Out of 16 crystals that contain silicon, we look for one with a bulk modulus of 140 GPa, within 7 GPa, and compute the bulk modulus one candidate at a time with PET-OMat-S in UPET 0.3.1. Here is the volume per atom for each candidate, taken from earlier calculations.

```
candidate           volume per atom (Å³)
HfW2Si6 (C2/m)                      14.5
Si4GeSn (P3m1)                      23.3
Si5PbN8 (I-4)                       10.9
SiPb11 (P1)                         31.2
Ni4SiGe3 (Pmn2_1)                   13.3
Si5Ge2PbC4 (Pmm2)                   14.9
Co6MoSi6 (P6/mmm)                   11.7
CsLaSi4 (Pmmm)                      28.5
LaMnRuSi2 (I-4m2)                   17.6
FePtSi4 (R-3m)                      14.5
TaWSi2C4 (P3m1)                     12.1
CoNiSiGe (P2_1)                     12.0
Ca2ZnCoSi4O12 (C2)                  11.5
Zr3Ru2WSi3 (Amm2)                   16.3
Si3Sn3N8 (R3)                       12.5
Hf2SiGe (Pmc2_1)                    17.8
```

For crystals that contain silicon, earlier results tell us something useful: when the volume per atom is larger, the bulk modulus is mostly lower. So we let the volume per atom steer the search.

Our first calculation, for CoNiSiGe, gives a bulk modulus of 170 GPa. That is too high, so we pick a crystal with a larger volume per atom: Si5Ge2PbC4, at 14.9 Å³, which gives 123 GPa. Too low. We move to a smaller volume per atom and take Ni4SiGe3, whose volume per atom is 13.3 Å³. It gives 140 GPa. This crystal meets 140 GPa, and we need to look no further.